Which of 9 crystals of three elements has a band gap of 2.712 eV, within 0.100 eV? We calculate the band gap one candidate at a time with PBEsol+D3(BJ) in SIESTA 5.4.2. The relaxed structures come from PBE. The mean atomic mass of each candidate is already known:

\begin{tabular}{lr}
\hline
candidate & mean atomic mass (u) \\
\hline
Mg2ZnO3 (Immm) & 27.00 \\
GaAlN2 (P-4m2) & 31.18 \\
Zn3SiO5 (P4/nmm) & 33.80 \\
CaAgP (P-62m) & 59.64 \\
GaAlN2 (Pmm2) & 31.18 \\
LaSO (Cmce) & 62.32 \\
Rb2SeBr6 (I4/mmm) & 81.04 \\
Mg2SeS (R3m) & 39.91 \\
Ga3Sb2As (Imm2) & 87.94 \\
\hline
\end{tabular}

Earlier results show a trend for crystals of three elements. A higher mean atomic mass usually comes with a smaller band gap. We choose candidates with this in mind. We start with LaSO, which gives 1.349 eV. The value is below the target. We move to a lower mean atomic mass and try Zn3SiO5 (33.80 u), which gives 1.816 eV. This is too low, so we pick a crystal with a lower mean atomic mass: Mg2ZnO3, at 27.00 u. It gives 2.688 eV. This crystal fits, and the search is done after three runs.